There are 15 candidates, all crystals that contain cobalt. The goal is an elastic constant C11 of 323 GPa, with a tolerance of 8 GPa. Calculations use LDA in SIESTA 5.4.2, one crystal at a time.

Earlier calculations give the formation energy of each candidate:

```
candidate              formation energy (eV/atom)
AlCo (CsCl type)                          -0.6943
Al2Co (antifluorite)                      -0.3284
FeCoTe2 (P-4m2)                            0.0747
CdCoO2 (P-4m2)                            -0.9396
Al2CoCu (Heusler)                         -0.4229
Zr4CoIr3Sb4 (P-43m)                       -0.8659
Al3Co2 (P-3m1)                            -0.4934
CoSn (P6/mmm)                             -0.1217
ZrCoAs (half-Heusler)                     -0.9714
LiSc2Co (Heusler)                         -0.2006
Hf4CoIr3Sb4 (P-43m)                       -0.8282
LiCo2Si (Heusler)                         -0.5267
Co2P (antifluorite)                       -0.6826
ZnCo (CsCl type)                          -0.0627
VCoSi (half-Heusler)                      -0.6486
```

For crystals that contain cobalt, formation energy and elastic constant C11 tend to move in opposite directions. Earlier results show a higher formation energy mostly paired with a lower elastic constant C11. This steers the choice. The search starts with Al2Co. The result is 216 GPa. This undershoots. The search turns to AlCo, whose formation energy is lower at -0.6943 eV/atom. The result is 325 GPa. This is the crystal sought. The search ends.